At which biaxial strain in the (001) plane does the mean nearest-neighbour distance of W3MoTe4Se4 (Pm) reach 2.6283 Å, within 0.0020 Å? To answer this I ran calculations with rev-vdW-DF2 in VASP. The calculations can only be carried out at -3, -1.5, 0, +1.5 and +3 %, so the answer is limited to these settings.

The starting point was +3 %, where the result was 2.6520 Å.

With the result too high, I relied on the fact that stretching a crystal usually moves its atoms apart. That points towards +1.5 %, which gave 2.6454 Å.

On a straight line through the two latest runs, the target falls at about -2.4 %. The run at -3 %, the closest available, gave 2.6205 Å.

Drawing a straight line through the last two results, one arrives at about -1.6 %. The closest setting available is -1.5 %, and it gave 2.6280 Å.

With this result the target is met within the tolerance, after four runs.